The aim is to find the pressure at which the lattice parameter a of Cu2SiP2 (Pmmm) reaches 3.1670 Å, within 0.0100 Å. Calculations with r2SCAN in the unnamed code are used to answer this. Because the runs were restricted to 0, 5, 10 and 20 GPa, intermediate settings are not considered here.

Starting at 20 GPa, the calculation returns 2.7256 Å.
As the result is too low and pressure usually shortens the lattice parameters, the search moves to 10 GPa. That run gives 3.1323 Å.
Further along in the same direction, at 5 GPa, the calculation gives 3.1949 Å, as the previous step was too short.
The target 3.1670 Å falls between the results for 5 GPa and 10 GPa, which are adjacent settings. Both miss the tolerance. Closest: 5 GPa, at 3.1949 Å. A straight line between the two results crosses the target near 7.2 GPa.

A complete record of the runs, in the order they were made, is given below.

\begin{tabular}{lr}
\hline
pressure (GPa) & a (Å) \\
\hline
20 & 2.7256 \\
10 & 3.1323 \\
5 & 3.1949 \\
\hline
\end{tabular}